**Pressure and the band gap of BaCaSeO (P4/mmm)**

The task for BaCaSeO (P4/mmm) is to find the pressure that brings its band gap to 1.514 eV, within 0.007 eV, using PBE calculations in SIESTA. We can run at 0, 1.5, 3 and 4.5 GPa, with nothing in between.

Starting point 0 GPa yields 1.605 eV. With the starting run at the edge of the range and its value too high, all remaining candidates lie on one side. Result for 1.5 GPa: 1.561 eV. From the last two runs, a linear estimate gives roughly 3.1 GPa. The closest setting that can be run is 3 GPa, and it yields 1.516 eV. This meets the tolerance. Search finished.